At which strain along [010] under uniaxial stress does the uniaxial stress of AlWO4 (Cmmm) reach 2.418 GPa, within 0.600 GPa? I answered this with PBEsol calculations in the unnamed code. Runs are possible at -1.5, -0.75, +0.75 and +1.5 % and at no other settings.

First run: -0.75 %, result -2.885 GPa. The result so far is too low. Since more stretching needs more tensile stress, I moved to +1.5 %, which gives 5.286 GPa. By a straight line through the two latest results the target lies at about +0.71 %. At +0.75 %, the closest available, I get 2.732 GPa. The target of 2.418 GPa is met within the tolerance, and the search stops.

Here are all the runs described above, in the order I made them.

```
strain (%)  uniaxial stress (GPa)
-0.75                      -2.885
1.5                         5.286
0.75                        2.732
```